This section looks for a crystal among 13 crystals of four elements whose band gap is 0.7 eV, give or take 0.1 eV. Candidates are calculated one by one with PBE in GPAW 26.7.0. The structures used here come from a prior relaxation with PBEsol.

Each candidate's mean atomic mass is known in advance, as the following table shows.

```
candidate,structure,mean atomic mass (u)
ZrHfW2Mo2,Imm2,138.22
LuYAl2O6,R32,41.38
ZnCd2Te2Se,P3m1,104.06
CoPtSiGe,Pmn2_1,88.68
YAlGa2N4,Pm,38.92
RbTlAu2O4,Amm2,93.47
Y2Sc2AlN5,Cm,36.47
Fe4SbAs3S4,P1,58.18
BaSrOsO4,I4mm,68.45
AlFe2BiO6,R3,44.36
CdHgSeS,R3m,106.01
WSiGe2O8,C2,40.43
Mg5HgSe5S,Cm,62.42
```

Looking at earlier results for crystals of four elements, a higher mean atomic mass usually comes with a smaller band gap. The search makes use of this. Starting with ZrHfW2Mo2, the calculation gives 0.0 eV. The last result is too low, which points to a crystal with a lower mean atomic mass. For CdHgSeS, with 106.01 u, we get 0.0 eV. That is too low, so we turn to a crystal with a lower mean atomic mass: CoPtSiGe, whose mean atomic mass is 88.68 u. It gives 0.0 eV. Since the result is below the target, the next candidate should have a lower mean atomic mass. We pick BaSrOsO4 (68.45 u), which gives 0.0 eV. The value falls short, so we move to Fe4SbAs3S4, with a lower mean atomic mass of 58.18 u, and obtain 0.7 eV. This is the crystal we were looking for, so the search stops here.